Goal: find the share of In replaced by Sc at which InN (rock salt) has a shear modulus of 100 GPa, within 4 GPa. We use MS2 calculations in VASP. The data set covers 0, 25, 50, 75 and 100 % and no other settings.

At 75 %, the first run gives 147 GPa. The result is above the target. A second run at 25 % shows the direction. It gives 108 GPa. Still short of the target. We continue in the same direction to 0 %, which gives 98 GPa. That is within the tolerance. In total the search took three runs.